The task is to pick from 13 crystals of space group P-43m the one whose volume per atom comes within 1.00 Å³ of 28.64 Å³. Calculations with PBE in VASP 6.6.1 are run for one candidate at a time. We begin with the mean atomic mass, already known for each candidate and collected in the table.

| candidate | mean atomic mass (u) |
|---|---|
| NaLi4Ag3S4 | 41.88 |
| Y2Mg3As4 | 61.16 |
| LiZnN | 28.78 |
| Ge3C5 | 34.74 |
| Y2Mg3Bi4 | 120.74 |
| MgZn3Te4 | 91.36 |
| Zn4TeSe3 | 78.25 |
| Y2Mg3Sb4 | 81.97 |
| Zn4S3O | 46.71 |
| B4Sb3As | 60.43 |
| GaB3P4 | 28.26 |
| GaB3As4 | 50.23 |
| Sn3As4 | 93.69 |

For crystals of space group P-43m, earlier results indicate that mean atomic mass and volume per atom mostly rise together: those with a higher mean atomic mass tend to have a larger volume per atom. We let this steer the search.

Beginning with GaB3P4, we find 13.81 Å³. We are below the target and therefore move to a higher mean atomic mass. For Zn4TeSe3, at 78.25 u, we find 25.04 Å³. A straight line through the last two results puts the target at a mean atomic mass of about 94.28 u. Of the candidates left, Sn3As4 comes nearest with 93.69 u, and it gives 28.86 Å³. With this result the search ends, since the crystal matches the target of 28.64 Å³.